Target: a minimum direct gap of 1.615 eV, within 0.050 eV. Candidates: 10 crystals that contain zinc. Each is calculated in turn with revTPSS in VASP. The crystal structures had been relaxed with PBE before these calculations.

The mean atomic mass is available for all candidates. The table shows it.

```
candidate             mean atomic mass (u)
Mg3ZnSe3S (R3m)                      50.91
Mg3ZnO4 (R-3m)                       25.29
ZnCdSeS (I2_12_12_1)                 72.21
BaSr7Zn4S12 (Pm)                     58.20
MgZnO2 (R-3m)                        30.42
ZnPb3Se3S (R3m)                     119.49
MgZnO2 (Pmmn)                        30.42
ZnBe3Se3S (R3m)                      45.17
ZnS (NiAs type)                      48.72
ZnS (R3m)                            48.72
```

For crystals that contain zinc, earlier results link the mean atomic mass to the minimum direct gap. A higher mean atomic mass mostly means a smaller minimum direct gap. Candidates are chosen accordingly.

First, MgZnO2 (R-3m) is tried. Its minimum direct gap is 2.713 eV.

The last result is too high. A crystal with a higher mean atomic mass is next. This is BaSr7Zn4S12, with a mean atomic mass of 58.20 u. It gives 2.385 eV.

Too high. The next pick is ZnCdSeS, whose mean atomic mass is higher, at 72.21 u. It gives 1.200 eV.

Outcome: no crystal found. Range expected for the mean atomic mass: 58.20 u to 72.21 u. This range follows from the results so far and the search rule. No untried candidate lies within it. Closest result: 1.200 eV, obtained for ZnCdSeS. Runs made in total: three runs.